**Tuning the minimum optical phonon frequency of ZrO2 (P4_2/nmc) by strain along [001] under uniaxial stress**

At which strain along [001] under uniaxial stress does the minimum optical phonon frequency of ZrO2 (P4_2/nmc) reach 141.4 cm⁻¹, within 2.0 cm⁻¹? Calculations with PBEsol in VASP answer this. Calculations can be done for -3, -1.5, 0, +1.5 and +3 % and for no other setting.

The first run, at -1.5 %, gives 132.6 cm⁻¹. This is too low. One run does not show which way to go. A second run at 0 % gives 117.5 cm⁻¹. The last two runs, joined by a straight line, hit the target near -2.4 %. The closest available setting is -3 %, which gives 141.7 cm⁻¹. This falls within the tolerance of the target value, 141.4 cm⁻¹. The search ends after three runs.